# Matching a required mean nearest-neighbour distance within crystals of space group R3 that contain oxygen

The mean nearest-neighbour distance is to be calculated, candidate by candidate, for 11 crystals of space group R3 that contain oxygen until one matches 2.10 Å within 0.01 Å. All runs use r2SCAN+rVV10 in the unnamed code. The table lists each candidate with its known mean atomic mass.

| candidate | mean atomic mass (u) |
|---|---|
| LaGaBi2O6 | 72 |
| TiZn2GeO6 | 35 |
| Cu4SiGeSn2O12 | 39 |
| Mg2CdHg3O6 | 72 |
| GaIn3O6 | 51 |
| ScFeBi2O6 | 61 |
| AlGa2InO6 | 38 |
| TiZn2PbO6 | 48 |
| TiZn2SnO6 | 39 |
| Mg2Zn3CdO6 | 38 |
| ZnIn2SnO6 | 51 |

Among crystals of space group R3 that contain oxygen, previous calculations indicate that those with a higher mean atomic mass tend to have a larger mean nearest-neighbour distance. The search uses this trend.

1. For TiZn2PbO6, the first candidate, the mean nearest-neighbour distance comes out as 1.96 Å.
2. Since the value lies below the target, we choose LaGaBi2O6, a crystal with a higher mean atomic mass (72 u). It returns 2.10 Å.

This is the crystal sought, and the search ends after two runs.